To see where the minimum direct gap of CeO2 (fluorite) comes to 2.227 eV within 0.007 eV, I varied the biaxial strain in the (001) plane and calculated each case with PBEsol in CP2K 2026.2. Runs are possible only at -1.5, -0.75, 0, +0.75 and +1.5 %.

I started at 0 % and got 2.171 eV.

The result fell short of the target. I needed a second point to find the direction, so I tried -1.5 %. That gave 2.224 eV.

Close enough to the target, so I stopped here.